Among 9 crystals of space group P-3m1, a crystal with a degree of spin polarisation near the Fermi level of 71 % ± 1 % is sought. Candidates are calculated one by one with PW91 in FLEUR MaX-R8.1. All structures had been relaxed with PBE before these calculations.

Known mean atomic mass of the candidates:

```
candidate  mean atomic mass (u)
FePt2                       149
YTiAl2O6                     29
Fe3Co2Ni                     57
FeCo2                        58
Co3Cu2                       61
Co3Ni2Pd                     67
Co3Ni2Ag                     67
Mn3Co2Ni                     57
FePd2                        90
```

Earlier results for crystals of space group P-3m1 show that those with a higher mean atomic mass mostly have a lower degree of spin polarisation near the Fermi level. This guides the choice of candidates.

Co3Cu2 is taken first. Result: 82 %.

Too high. Moving to a higher mean atomic mass, FePd2 (90 u) is calculated next and gives 64 %.

Below target, so the next choice is Co3Ni2Pd, with a lower mean atomic mass of 67 u. It yields 71 %.

With 71 %, Co3Ni2Pd lies within the tolerance. The search ends after three runs.